Goal: an effective electron mass of 0.19 mₑ, to within 0.01 mₑ. The candidates are 11 crystals that contain zinc. PBE+D3(BJ) calculations in CP2K 2026.2 are run for one at a time. All structures come from an earlier relaxation with PBE.

Earlier calculations give the band gap of each candidate. The table lists them.

| candidate | structure | band gap (eV) |
|---|---|---|
| Zn2Ga2CdGeO8 | Cm | 0.63 |
| Mg3ZnO4 | Pmmm | 2.68 |
| ZnGa2Cd2GeO8 | Cm | 0.56 |
| ZnCdSn2O6 | R3 | 1.05 |
| Zn3CdTe2Se2 | Cmm2 | 0.62 |
| Mg2Zn3CdSe5S | P3m1 | 1.04 |
| MgZn5O6 | P31m | 1.07 |
| ZnS | P6_3mc | 2.01 |
| Mg2ZnCd4HgTe8 | Imm2 | 0.59 |
| ZnAlGaO4 | R3m | 1.73 |
| Zn5TeSe2S2 | I-4m2 | 0.98 |

A rule from earlier results applies to crystals that contain zinc. Those with a larger band gap mostly have a larger effective electron mass. So the band gap guides the choice. For Zn2Ga2CdGeO8, the first candidate, the calculation gives 0.16 mₑ. Below target, so the search turns to a larger band gap. Zn5TeSe2S2 has 0.98 eV and gives 0.10 mₑ. Zn5TeSe2S2 did not follow the trend. Its result lies further from the target. Clearly band gap is only part of the picture. The search goes on. Since the value lies below the target, we move to a larger band gap and take ZnAlGaO4, at 1.73 eV. It yields 0.25 mₑ. That is too high. So a crystal with a smaller band gap comes next: MgZn5O6, whose band gap is 1.07 eV. It gives 0.18 mₑ. It meets the tolerance. This crystal is the answer, found after four runs.